Looking for the share of Se replaced by S that gives InCuSe2 (I-42d) the wanted formation energy

We want the formation energy of InCuSe2 (I-42d) at -0.643 eV/atom, within 0.002 eV/atom, and need the share of Se replaced by S that gets us there. Method: HSE06, program: the unnamed code. The available settings are limited to 0, 25, 50, 75 and 100 %, and the answer must be sought among these.

Run 1 at 0 % gives -0.596 eV/atom. Since the first run already used an extreme setting and its value was too high, the search can only move one way. 50 % is next and gives -0.616 eV/atom. The last step helped but didn't reach the target. Next, 75 %, with -0.628 eV/atom. That moved toward the target but fell short, so a run further on at 100 % gives -0.643 eV/atom. This falls within the tolerance of the target, and the search ends after four runs.